**Choice of biaxial strain in the plane normal to [111] for a target shortest interatomic distance of InSb (zinc blende)**

Runs with LDA in the unnamed plane-wave code determine at which biaxial strain in the plane normal to [111] the shortest interatomic distance of InSb (zinc blende) comes to 2.776 Å, within 0.001 Å. Calculations are available only at -1.67, -1.25, -0.83, 0 and +2.08 %.

At 0 %, the first run yields 2.793 Å. The current value is too high, and stretching a crystal usually moves its atoms apart. The search therefore moves to −0.83 %, which yields 2.780 Å.

By linear estimate from the last two runs, the target lies at about −1.09 %. The run at −1.25 %, the nearest setting available, gives 2.773 Å. With the target of 2.776 Å falling between the results for the neighbouring settings −1.25 % and −0.83 %, and neither within tolerance, the search ends without a match. The best available setting is −1.25 %, giving 2.773 Å. The target would be reached at about −1.07 % on a straight line between the two.